## Search over biaxial strain in the (001) plane for a chosen volume per atom of AlAs (zinc blende)

A volume per atom of 21.135 Å³, within 0.030 Å³, is targeted for AlAs (zinc blende) by varying the biaxial strain in the (001) plane. All runs were made in tblite with GFN1-xTB. It should be kept in mind that calculations are possible at -3, -2, -1 and 0 % and at no other settings.

A first calculation was made at 0 %, giving 21.695 Å³. The value so far is too high. Since stretching a crystal usually gives it more volume, the next run uses -2 %, which gives 21.336 Å³. A linear estimate from the last two runs puts the target at about -3.1 %. The closest setting available, -3 %, was used and gives 21.131 Å³. With this, the tolerance is satisfied and the search was stopped.

For reference, the complete set of runs is given below, in the order in which they were performed.

```
strain (%)  volume per atom (Å³)
0                         21.695
-2                        21.336
-3                        21.131
```